Tuning the volume per atom of ZrSnO3 (P4mm) by strain along [110] under uniaxial stress

At which strain along [110] under uniaxial stress does the volume per atom of ZrSnO3 (P4mm) come to 14.328 Å³, within 0.005 Å³? I settle this with PBEsol calculations in SIESTA 5.4.2. My calculations are restricted to the settings -1, -0.5, 0, +0.5 and +1 %, so I cannot evaluate any value in between.

Run 1 is at +1 %. It gives 14.348 Å³.

So far the value is too high. It is known that stretching a crystal usually gives it more volume. I therefore choose 0 % as the next setting and obtain 14.302 Å³.

The linear estimate from the last two runs is about +0.57 %. The closest setting is +0.5 %. It gives 14.325 Å³.

This is within the tolerance, so I stop here.